Search over biaxial strain in the (001) plane for a wanted volume per atom of TiNb3O8 (C2/m)

The question was at which biaxial strain in the (001) plane the volume per atom of TiNb3O8 (C2/m) reaches 11.425 Å³, within 0.020 Å³. It was answered by calculations with MACE-MPA-0 in MACE 0.3.16. The settings at which runs are possible are limited to -4.5, -3, -1.5 and 0 %.

A first run was made at 0 % and gave 11.899 Å³.
So far the value is too high. The next setting, -3 %, was picked on the side indicated by the fact that stretching a crystal usually gives it more volume, and it gave 11.602 Å³.
A straight line through the last two results gives about -4.8 % for the target. The nearest available setting is -4.5 %, which gave 11.425 Å³.
With this result the target of 11.425 Å³ is reached within the tolerance, and the search was ended after three runs.